Worked example: searching crystals that contain zinc for a target band gap

The task: among 16 crystals that contain zinc, find one with a band gap of 2.99 eV, give or take 0.10 eV. Each candidate is calculated separately with BLYP, using SIESTA. A relaxation with PBEsol provided the crystal structures for these calculations. To guide the choice, we use the mean atomic mass, which is known for all candidates:

| candidate | structure | mean atomic mass (u) |
|---|---|---|
| MgZnAl4O8 | F-43m | 23.26 |
| ZnCu5 | P-3m1 | 63.85 |
| KZn13 | Fm-3c | 63.50 |
| MgZnAlGa3O8 | R3m | 32.42 |
| V2ZnAl5 | Cmmm | 37.77 |
| MgZnGa4O8 | F-43m | 35.47 |
| MgZnIn4O8 | F-43m | 48.35 |
| ZnPb6Se7 | R-3m | 132.96 |
| ZnTe | wurtzite | 96.49 |
| Zn2AlGa3O8 | R-3m | 35.35 |
| MgZn3O4 | P3m1 | 35.56 |
| VZn3 | Fmmm | 61.77 |
| ZnCoTe2 | P-4m2 | 94.88 |
| Sc2ZnAl | Heusler | 45.57 |
| MgSc4ZnO8 | F-43m | 28.39 |
| Zn5CdSb4 | P-42m | 92.64 |

Among crystals that contain zinc, a higher mean atomic mass has mostly gone with a smaller band gap in earlier results, which tells us where to look. First up is MgZnAlGa3O8, with a result of 3.32 eV. Too high a result points to a higher mean atomic mass, and V2ZnAl5, at 37.77 u, is calculated next, yielding 0.00 eV. This is too low, so a crystal with a lower mean atomic mass is chosen next: Zn2AlGa3O8, with a mean atomic mass of 35.35 u. It gives 3.02 eV. This crystal fits the target, and the search is done.